Finding the biaxial strain in the (0001) plane that gives TiPbSe2S2 (P3m1) the volume per atom we want

So, for TiPbSe2S2 (P3m1): which biaxial strain in the (0001) plane brings its volume per atom to 23.522 Å³, to within 0.020 Å³? We'll work it out with rev-vdW-DF2, using VASP. The runs are limited to -0.75, 0, +0.75 and +1.5 %, with nothing in between.

Starting at 0 %, we get 23.241 Å³. The value so far is too low, and we know that stretching a crystal usually gives it more volume. That points us to +0.75 %, which gives 23.379 Å³.

From a straight line through the last two runs, the target should be around +1.53 %. We run at +1.5 %, the nearest available setting, and get 23.529 Å³. So we're within the tolerance, and that ends the search.